The question is which biaxial strain in the (001) plane gives VGaC2 (Cm) a density of 5.031 g/cm³, within 0.020 g/cm³. Runs at several settings with PET-OMAD-S in UPET answer it. For reference, the available settings are 0, +1.5, +3 and +4.5 %, and no others.

At 0 %, the first calculation yields 5.067 g/cm³. The current value is too high. From physics, stretching a crystal usually lowers its density, so the search steps to +1.5 %. This gives 4.992 g/cm³. Between 0 % and +1.5 %, two adjacent settings, the result passes the target of 5.031 g/cm³ without landing within the tolerance. The nearer one is 0 %, which gives 5.067 g/cm³. A linear estimate places the target at about +0.7 %.